### Finding the biaxial strain in its plane that gives BiSbTe2Se (single layer) the film height we want

For BiSbTe2Se (single layer), we look for the biaxial strain in its plane that brings the film height to 7.048 Å, within 0.020 Å. Each run uses PBEsol in GPAW 26.7.0. The settings we can actually compute are 0, +1, +2 and +4 %, and that is the full list.

At 0 %, our first calculation gives 7.115 Å.

Starting at an end of the range, we get a value that is too high. That leaves one direction to search in. +1 % comes next and gives 7.039 Å.

This one lands close enough to 7.048 Å, inside the tolerance, and the search ends.

Reading between the runs, we'd reach exactly 7.048 Å at about +0.88 %.